Tuning the minimum direct gap of CsRbLi4Cl6 (C2/m) by biaxial strain in the (001) plane

This section determines the biaxial strain in the (001) plane for which CsRbLi4Cl6 (C2/m) has a minimum direct gap of 5.196 eV, with a tolerance of 0.005 eV. The calculations were done with VASP 6.6.1 at the PBE level. Only the settings -1, -0.5, 0, +0.5 and +1 % can be run.

A first calculation at 0 % yields 5.185 eV. The result falls short of the target. A second run at -1 %, needed to establish the direction, yields 5.234 eV. Between -1 % and 0 % the result crosses the target, so -0.5 % is chosen next, giving 5.210 eV. The target of 5.196 eV falls between the results for -0.5 % and 0 %, which are neighbouring settings, but neither result is within the tolerance. No available setting meets the target. The nearest result is 5.185 eV, from 0 %. A straight line between the two results gives 5.196 eV at about -0.22 %.

A complete list of the runs, in order of execution, follows.

```
strain (%)  minimum direct gap (eV)
0                             5.185
-1                            5.234
-0.5                          5.210
```